I searched 8 films that contain vanadium for one with a surface energy of 1.597 J/m², allowing 0.080 J/m² either way. The surface energy of each candidate came from a separate PBEsol calculation in SIESTA 5.4.2. We already have the mean nearest-neighbour distance of each candidate from previous calculations. They are:

```
candidate,crystal structure,film,mean nearest-neighbour distance (Å)
BiVO4(110),I4_1/amd,10.3 Å,1.82
VC(001),rock salt,12.3 Å,2.01
VGeO4(010),Cmmm,9.7 Å,1.86
TiVCN(110),P4/mmm,4.1 Å,2.00
VBS4(100),I-4,10.1 Å,1.96
VNi2(001),Immm,3.7 Å,2.49
VNiPt(001),C2/c,6.4 Å,2.50
TiVSi4(010),Amm2,5.2 Å,2.48
```

Earlier results for films that contain vanadium show that those with a larger mean nearest-neighbour distance mostly have a higher surface energy. That gives a sensible way to choose which candidate to try.

1. Starting with VBS4(100), the calculated surface energy is 0.372 J/m².
2. The value is too low. Going to a larger mean nearest-neighbour distance leads to TiVSi4(010) at 2.48 Å, which gives 2.223 J/m².
3. The value is too high. Going to a smaller mean nearest-neighbour distance leads to VC(001) at 2.01 Å, which gives 1.614 J/m².

This is close enough to the target of 1.597 J/m², so the search ends here, after three runs.